We search 10 crystals of space group R-3m for one with a density of 6.3 g/cm³ to within 0.1 g/cm³. Candidates are calculated one after another using rev-vdW-DF2 in VASP.

The mean atomic mass of each candidate is already known and is listed below.

| candidate | mean atomic mass (u) |
|---|---|
| KAsO2 | 36.50 |
| ZrSe2 | 83.06 |
| Sr2N | 63.08 |
| ZnBi2Te4 | 141.96 |
| CoSb2Te4 | 116.12 |
| GeSb2Se4 | 90.29 |
| CuO2 | 31.85 |
| GeSnI2F2 | 80.52 |
| La2GeI2 | 120.85 |
| MgGa2Se4 | 68.52 |

Earlier results for crystals of space group R-3m show a tendency for the density to be higher when the mean atomic mass is higher. This is used to guide the selection.

1. We start with GeSnI2F2, which gives 5.3 g/cm³.
2. With the result below the target, we continue with CoSb2Te4, whose mean atomic mass is higher at 116.12 u. It gives 7.0 g/cm³.
3. A linear estimate from the last two results places the target near a mean atomic mass of 101.46 u. The closest remaining candidate is GeSb2Se4 (90.29 u), which yields 6.1 g/cm³.

For the wanted crystal, the guiding rule and the computed results point to a mean atomic mass in the range from 90.29 u to 116.12 u. None of the candidates not yet tried lies within that range, and so the search stops after the three runs. The nearest value we obtained was 6.1 g/cm³, for GeSb2Se4.